# Matching a required mean nearest-neighbour distance within a set of crystals that contain manganese

The task is to pick out, from 14 crystals that contain manganese, a crystal whose mean nearest-neighbour distance is 2.4515 Å within 0.0200 Å. Candidates are run one after another with PBEsol in GPAW. Known mean atomic mass for all candidates:

| candidate | mean atomic mass (u) |
|---|---|
| Mn2SeO (R-3m) | 51.2 |
| MnFeGe4 (I422) | 66.9 |
| Mn3Fe4Ni (C2/m) | 55.9 |
| MnTlF3 (cubic perovskite) | 63.3 |
| MnZnCdS3 (Imm2) | 54.8 |
| Mn4Se3S (P-43m) | 61.1 |
| Mn3Sn (P6_3/mmc) | 70.9 |
| Mn2CoAuGe2 (P-6m2) | 85.2 |
| NaVMnF6 (P4_2nm) | 27.0 |
| Mn3ZnF8 (P-42m) | 31.8 |
| MnFeCoPt (P4mm) | 91.2 |
| Mn2ZnAu (P4/mmm) | 93.1 |
| MnZn2Au (P4/mmm) | 95.7 |
| MnAg3 (Pmm2) | 94.6 |

Within crystals that contain manganese, earlier results suggest that a higher mean atomic mass mostly means a larger mean nearest-neighbour distance. Candidates picked with that in mind.

For MnFeCoPt, taken first, the calculated mean nearest-neighbour distance is 2.4961 Å. Since the last result is too high, tried Mn2CoAuGe2 (a lower mean atomic mass, 85.2 u) and got 2.4560 Å. This crystal meets the target of 2.4515 Å. Search ended after two runs.